### Determination of the strain along [010] under uniaxial stress at which Cd3Br2Cl2F2 (Fmmm) attains a prescribed band gap

The question addressed here is which strain along [010] under uniaxial stress yields a band gap of 2.150 eV for Cd3Br2Cl2F2 (Fmmm), within 0.007 eV. It is answered by optB86b-vdW calculations in VASP 6.6.1. The crystal structures were relaxed beforehand with PBEsol. Runs can be carried out at -1, 0, +1 and +2 % and at no other settings.

The first calculation, at 0 %, gives 2.207 eV. The result exceeds the target. The direction of change cannot be inferred from one run alone, so a second run is made at -1 %. It gives 2.247 eV. A straight line through the last two results reaches the target at about +1.4 %. The nearest available setting, +1 %, gives 2.169 eV. The previous step went in the right direction but not far enough. The next calculation is therefore performed further on, at +2 %, and gives 2.132 eV. The search was ended without a match. Although 2.150 eV lies between the results of +1 % and +2 %, adjacent in the set of available settings, both deviate by more than the tolerance. The nearest value, 2.132 eV, was obtained with +2 %, and interpolation places the target at about +1.5 %.